# Which of the crystals that contain lead has the target maximum zone-centre phonon frequency without LO shift?

Among 10 crystals that contain lead, we want one whose maximum zone-centre phonon frequency without LO shift comes to 478.76 cm⁻¹, within 20.00 cm⁻¹. Calculations run one candidate at a time with SevenNet-0 in SevenNet. Below is the volume per atom of each candidate, as found in earlier calculations.

| candidate | structure | volume per atom (Å³) |
|---|---|---|
| Ru3PbO8 | Cmmm | 11.813 |
| TiCrPb2O6 | P4/mmm | 12.287 |
| ZnCu2PbS4 | I-42m | 21.240 |
| LaNbPb2O6 | P4/mmm | 16.528 |
| HfRuPb2O6 | C2/m | 13.358 |
| Lu3PbS4 | Pm-3m | 21.526 |
| Sr2SnPbO6 | Pmm2 | 14.984 |
| CaHf2PbO6 | P4/mmm | 14.052 |
| GeSn2Pb | Pmm2 | 35.388 |
| ZrTiPb2O6 | Fm-3m | 13.654 |

Among crystals that contain lead, a larger volume per atom has mostly gone with a lower maximum zone-centre phonon frequency without LO shift in earlier results. We use that to guide the choice.

The first candidate is CaHf2PbO6, and its maximum zone-centre phonon frequency without LO shift comes out as 793.52 cm⁻¹. The result is too high, so the next volume per atom should be larger. Lu3PbS4 has 21.526 Å³. It gives 234.74 cm⁻¹. A linear estimate based on the last two results gives a volume per atom of roughly 18.262 Å³. Among those left, LaNbPb2O6 is closest at 16.528 Å³. Its result is 764.98 cm⁻¹. From a straight line through the last two results, the target lies at a volume per atom of about 19.226 Å³. The best match left is ZnCu2PbS4, with 21.240 Å³, and it gives 267.95 cm⁻¹. We are closing this search with no hit. Judging by the results so far and the rule we searched by, the volume per atom of the wanted crystal should lie between 16.528 Å³ and 21.240 Å³. None of the untried candidates has a volume per atom in that interval. The closest was ZnCu2PbS4, with 267.95 cm⁻¹.